We searched among 13 films that contain sodium for one with an ionisation energy of 7.81 eV, within 0.10 eV, calculating the ionisation energy of one candidate at a time with PBE in SIESTA 5.4.2. The calculations started from structures that had been relaxed with PBEsol. The band gap of each candidate was already known from earlier calculations and is listed below.

| candidate | crystal structure | film | band gap (eV) |
|---|---|---|---|
| NaLaS2(110) | I4_1/amd | 8.1 Å | 2.38 |
| NaLi2Sc3N3Cl3(010) | Cm | 15.0 Å | 2.95 |
| Na2Li2TeSe(11-20) | R3m | 9.4 Å | 2.42 |
| Na2Li3Br5(001) | – | 14 Å, Na at the surface | 5.18 |
| Na3Li3I2Cl4(110) | P2/m | 6.9 Å | 4.31 |
| NaNbO3(11-20) | R3c | 8.2 Å | 2.75 |
| Na2CdSnS4(001) | I-42m | 13.1 Å | 0.73 |
| NaVO3(001) | C2/c | 11.1 Å | 3.00 |
| NaSi2(001) | P4_132 | 6.4 Å | 0.22 |
| Na3AlP2(001) | Ibam | 9.0 Å | 1.09 |
| Na2PbO2(010) | P2_12_12_1 | 13.5 Å | 2.24 |
| KNa2SbS4(001) | I-42m | 3.9 Å | 2.45 |
| NaMgF3(100) | Pnma | 8.2 Å | 5.92 |

For films that contain sodium, earlier results indicated that a larger band gap mostly went with a higher ionisation energy. We used this to choose among the candidates.

Starting with NaLaS2(110), we found an ionisation energy of 4.48 eV. The last value fell short of the target, so NaMgF3(100), with its larger band gap of 5.92 eV, was calculated next, giving 7.82 eV. This crystal fell within the tolerance, so the search was complete after two runs.